# Setting biaxial strain in the (010) plane to reach a chosen volume per atom in CdSnO3 (C2/m)

The volume per atom of CdSnO3 (C2/m) is to be brought to 14.390 Å³, within 0.030 Å³, by adjusting the biaxial strain in the (010) plane. All runs use PBE in VASP. The runs were restricted to -3, -2, -1 and 0 %, and no other settings can be evaluated.

At 0 %, the initial calculation yields 14.597 Å³. At this stage the result is too high. It is known that stretching a crystal usually gives it more volume. The search therefore moves to −2 %, where the value is 14.208 Å³. From the last two runs, a linear estimate puts the target at approximately −1.1 %. The nearest setting that can be used is −1 %, which gives 14.400 Å³. With this result inside the tolerance, the search stops.